This report tracks a search: we vary the strain along [0001] under uniaxial stress for FeCo (R-3m) until its volume per atom reaches 11.274 Å³ within 0.005 Å³, calculating with PET-OMat-S in UPET 0.3.1. At present the workflow accepts just the settings -1.5, -0.75, 0, +0.75 and +1.5 %.

We begin with a run at +0.75 %, which gives 11.346 Å³. The current value is too high, and stretching a crystal usually gives it more volume. The next run therefore uses 0 % and returns 11.317 Å³. We move in the right direction but fall short, so the next run is at -0.75 %, further on. It yields 11.295 Å³. The last two runs define a straight line that meets the target at roughly -1.47 %. We take -1.5 %, the nearest available setting, and obtain 11.276 Å³. This is within the tolerance, so the search ends.